## A crystal with a target longitudinal speed of sound from a set of crystals that contain niobium

Among 8 crystals that contain niobium, we search for one with a longitudinal speed of sound of 6.87 km/s, within 0.06 km/s. Candidates are calculated one at a time with PET-OMat-S in UPET. The volume per atom of each candidate is known from earlier calculations:

```
candidate         volume per atom (Å³)
NbCrN2 (Fd-3m)                     9.9
NbV5CoRh (Pmm2)                   13.8
NbW2Mo (Pmmm)                     16.5
Hf2TiNbO8 (C2/m)                  12.1
Ta3NbN4 (Imm2)                    10.8
TaNb2C3 (C2/m)                    11.4
Nb3Co7W3 (R3m)                    13.3
Hf2TaNbC4 (C2/m)                  11.9
```

Earlier results for crystals that contain niobium show that those with a larger volume per atom mostly have a lower longitudinal speed of sound, which guides the choice. We start with Ta3NbN4, which gives 6.94 km/s. The result is too high. Next is TaNb2C3, whose volume per atom is larger (11.4 Å³), giving 6.85 km/s. The result meets the target of 6.87 km/s within tolerance, and the search ends with this crystal after two runs.